Searching among crystals that contain indium for a crystal with a given density of states near the Fermi level

The task is to pick from 13 crystals that contain indium one whose density of states near the Fermi level is 0.54 states/eV per atom, to within 0.02 states/eV per atom. I run TPSS calculations in VASP 6.6.1 for one candidate after another. For every candidate the mean atomic mass is known beforehand:

| candidate | structure | mean atomic mass (u) |
|---|---|---|
| InAu3 | Fm-3m | 176.43 |
| InSb | C2/m | 118.29 |
| InIrAs | half-Heusler | 127.32 |
| In2AgSn2 | Fmm2 | 114.99 |
| Al2InAsN2 | P3m1 | 45.29 |
| In4Au3Sn2 | P3m1 | 143.07 |
| InP | WC type | 72.90 |
| AlIn2Sb2As | F222 | 95.84 |
| In4AsN3 | Pmm2 | 72.03 |
| HfIn3N4 | Pm-3m | 72.37 |
| Al2InBAs4 | P3m1 | 59.91 |
| InPdSn2 | P-3m1 | 114.66 |
| InN | rock salt | 64.41 |

Among crystals that contain indium, a higher mean atomic mass has mostly gone with a higher density of states near the Fermi level in earlier results, and this guides my choice.

For InP, my first candidate, I obtain 0.49 states/eV per atom. The value is too low, so the next candidate is AlIn2Sb2As, with a higher mean atomic mass of 95.84 u. It yields 0.42 states/eV per atom. The result for AlIn2Sb2As moved away from the target, against the rule of thumb. So the mean atomic mass is not all that counts, and I continue the search. Since that falls short, I pick InSb, with the higher mean atomic mass of 118.29 u. Its result is 0.53 states/eV per atom. This is the crystal I was looking for, found after three runs.